**Finding a crystal with a set Debye temperature among crystals of space group I4/m**

Which of 9 crystals of space group I4/m has a Debye temperature of 288.17 K, within 20.00 K? The search answers this by calculating one candidate at a time with PET-OMat-S in UPET. The table below lists the known mean atomic mass of each candidate.

```
candidate     mean atomic mass (u)
Ni4W                            84
Sc4InN5                         36
Ba2LaVO6                        56
Sc4AlN5                         28
Sc4GaN5                         32
MnCrFe8Si2B4                    41
VPt4                           166
ZrO2                            41
B2Te5                           94
```

The choice of candidates is guided by earlier results. For crystals of space group I4/m, those with a higher mean atomic mass mostly have a lower Debye temperature.

Candidate 1 is Sc4AlN5, with a Debye temperature of 875.68 K. The target is lower than this. A higher mean atomic mass is needed. VPt4, with 166 u, yields 287.37 K. VPt4 gives 287.37 K, close enough to 288.17 K. No further candidate is needed.